## Which of the crystals of space group P-43m has the wanted isotopically pure lattice thermal conductivity at 300 K?

Which of 11 crystals of space group P-43m has an isotopically pure lattice thermal conductivity at 300 K of 94.5 W/(m K), within 10.0 W/(m K)? We calculate the isotopically pure lattice thermal conductivity at 300 K with PBEsol in GPAW, one candidate at a time.

We start from the Debye temperature of each candidate, which earlier calculations have already provided:

```
candidate	elastic Debye temperature (K)
Al3BP4	608
Ga3AlAs4	339
GaAl3As4	365
AlB3P4	831
NaLi7Se4	347
Al3InAs4	331
Si5Ge3	481
Si3C5	1276
AlGa3Sb4	262
Na7LiSe4	267
SiC7	1721
```

For crystals of space group P-43m, a higher Debye temperature has mostly gone together with a higher isotopically pure lattice thermal conductivity at 300 K in earlier results, and this helps us decide which candidate to try.

A first calculation for Ga3AlAs4 gives 28.9 W/(m K). The value lies below the target. We therefore choose a crystal with a higher Debye temperature, namely Al3BP4 (608 K), which gives 65.5 W/(m K). From a linear estimate, a Debye temperature of about 821 K should hit the target. Of the remaining crystals, AlB3P4 is closest at 831 K, and its result is 94.2 W/(m K). With a result this close to 94.5 W/(m K), this crystal is the answer, found after three runs.